The question is which biaxial strain in the (0001) plane brings the strain normal to the plane of BaTiO3 (R3m) to −0.373 %, within 0.040 %. Calculations with PET-MAD-S 1.6 in UPET answer it. Runs are available only at -1.6, -0.8, +0.8 and +1.6 %.

Run 1 at +0.8 % yields −0.209 %.

Current result: too high. Because a crystal that is stretched in a plane usually gets thinner across it, the search moves to +1.6 %. Result: −0.397 %. This meets the target of −0.373 % within tolerance, so no further runs are needed.